## Adjustment of share of Ge replaced by Si toward a set mean nearest-neighbour distance for Ge4Sn (C2/m)

The mean nearest-neighbour distance of Ge4Sn (C2/m) was to be brought to 2.4881 Å, within 0.0050 Å, by choosing the share of Ge replaced by Si. Each run used PBEsol in the unnamed plane-wave code. Runs were possible only at 0, 12.5, 50, 87.5 and 100 %.

The first run, at 87.5 %, gave 2.3969 Å. Since the result was too low and the direction was not yet known, a run at 12.5 % was added. It returned 2.4735 Å. Since the last step had not gone far enough, the search continued to 0 %, which gave 2.4907 Å. The result fell inside the tolerance, so no further runs were made. The search took three runs.